The workflow calculates the maximum zone-centre phonon frequency without LO shift of 13 crystals of space group F-43m, one at a time. It stops when a result lies within 20 cm⁻¹ of 171 cm⁻¹. The calculations use PET-OMat-S in UPET 0.3.1.

Earlier calculations provide the starting data. The table lists the volume per atom for each candidate.

| candidate | volume per atom (Å³) |
|---|---|
| ZnNiCuPd | 12.86 |
| KEuHfMoO6 | 13.45 |
| LiTiFePt | 13.32 |
| GaCu2Ag | 14.24 |
| YScGaAu | 21.65 |
| ScTi4Ta | 18.69 |
| Hf5SnN8 | 13.36 |
| MgSc4NiO8 | 12.24 |
| LiAlAuPb | 21.17 |
| KEuHfNbO6 | 13.74 |
| ScHfGaAu | 19.39 |
| TiCoNiMo | 12.96 |
| TaRuGePbO6 | 12.73 |

Earlier results cover crystals of space group F-43m. They show that a larger volume per atom mostly comes with a lower maximum zone-centre phonon frequency without LO shift. The workflow uses this to pick candidates.

The first candidate is LiTiFePt. Its maximum zone-centre phonon frequency without LO shift comes out as 453 cm⁻¹. The target is lower than this result. The next choice is ScTi4Ta, whose volume per atom is larger, at 18.69 Å³. It gives 286 cm⁻¹. This result is too high. The next candidate therefore has a larger volume per atom. It is ScHfGaAu, with a volume per atom of 19.39 Å³. Its result is 194 cm⁻¹. The value is too high. LiAlAuPb is calculated next, because its volume per atom of 21.17 Å³ is larger. The result is 202 cm⁻¹. The result for LiAlAuPb moved away from the target, against the rule of thumb. So the volume per atom is not all that counts. The search continues. Since the value is too high, the next crystal needs a larger volume per atom. YScGaAu has a volume per atom of 21.65 Å³. Its calculated value is 167 cm⁻¹. The sought crystal has been found. No further candidates are checked.